### Density of WMoSe2S2 (P-6m2) as a function of biaxial strain in the (0001) plane

The task is to find the biaxial strain in the (0001) plane at which the density of WMoSe2S2 (P-6m2) reaches 7.634 g/cm³, within 0.020 g/cm³. rev-vdW-DF2 calculations in Quantum ESPRESSO provide the answer. The available runs cover -3.6, -2.4, -1.2 and 0 % and no settings in between.

The search begins at 0 %, which gives 7.221 g/cm³. The current result is too low, and stretching a crystal usually lowers its density. The search therefore tries -2.4 % next and obtains 7.499 g/cm³.

A straight line through the last two runs reaches the target at about -3.6 %. The nearest available setting is -3.6 %, which gives 7.645 g/cm³. The target is met at -3.6 %, where the value is 7.645 g/cm³. The search uses three runs.